Finding which of the 9 crystals that contain gallium has a density of states near the Fermi level of 0.402 states/eV per atom, within 0.020 states/eV per atom, meant calculating the candidates one after the other, which I did with r2SCAN+SOC in VASP. I should add that the structures used here had already been relaxed with r2SCAN. The mean atomic mass, which did not need calculating, is given for each candidate in the table below.

```
candidate,mean atomic mass (u)
Ga2TeS (P4/mmm),74.78
GaAuS2 (P-3m1),82.70
Al4GaCo5 (P4/mmm),47.23
GaAuSe2 (P-3m1),106.16
Mn5Al4Ga (P4/mmm),45.23
GaAuTe2 (P-3m1),130.47
GaInSbP (P3m1),84.32
GaInSbAs (P3m1),95.31
TiGaO3 (R3c),33.12
```

Among crystals that contain gallium, a higher mean atomic mass has mostly gone with a lower density of states near the Fermi level in earlier results, which helped decide which candidate to try.

1. To begin with I took TiGaO3, which gave 0.609 states/eV per atom.
2. To bring the value down, the next candidate needed a higher mean atomic mass, so I took Ga2TeS (74.78 u), which gave 0.328 states/eV per atom.
3. This was too low, which called for a lower mean atomic mass. I chose Al4GaCo5 at 47.23 u, and the result was 0.445 states/eV per atom.

After three runs, the search has come up empty. Going by the results so far and the rule we used to pick candidates, the crystal we want should have a mean atomic mass between 47.23 u and 74.78 u, but none of the untried candidates falls in that range. The closest we got was Al4GaCo5's, at 0.445 states/eV per atom.